**The strain along [1-100] under uniaxial stress that gives Si3N4 (P6_3/m) a chosen mean nearest-neighbour distance**

Calculations with PET-OMat-S, run in UPET, were used to find the strain along [1-100] under uniaxial stress that brings the mean nearest-neighbour distance of Si3N4 (P6_3/m) to 1.749 Å, allowing a deviation of 0.001 Å. Calculations for this entry are available only at -2.4, -1.2, 0, +1.2 and +2.4 %.

The search begins at 0 %, where the result is 1.744 Å.

The value so far is too low, and since stretching a crystal usually moves its atoms apart, the next setting to try is +2.4 %, which gives 1.749 Å.

This meets the target of 1.749 Å within the tolerance, and the search is complete.